To find a band gap of 0.722 eV within 0.020 eV among 10 crystals of space group Pm, we calculated the candidates one at a time with LDA in PySCF. All geometries were relaxed with rVV10 first, and the values here were calculated on those.

Here is the mean atomic mass of every candidate, known beforehand:

```
candidate	mean atomic mass (u)
Ge2SnPbS4	74.9
Ge3SnTeSe3	87.6
Sn4TeSeS2	93.2
Pb4TeSeS2	137.4
Sn4Se3S	93.0
Ge4Se3S	69.9
Ge2SnPbSe4	98.4
Ge4TeSeS2	70.2
Zn3SnTeSe3	84.9
Ge2SnPbSe2S2	86.7
```

For crystals of space group Pm, earlier results point to a rule: a higher mean atomic mass usually means a smaller band gap. That guides the choice of candidates. A first calculation for Ge2SnPbSe4 gives a band gap of 0.568 eV. The result is below the target, so the next candidate should have a lower mean atomic mass. Ge2SnPbSe2S2, with 86.7 u, comes out at 0.734 eV. This is the crystal the search was after, found after two runs.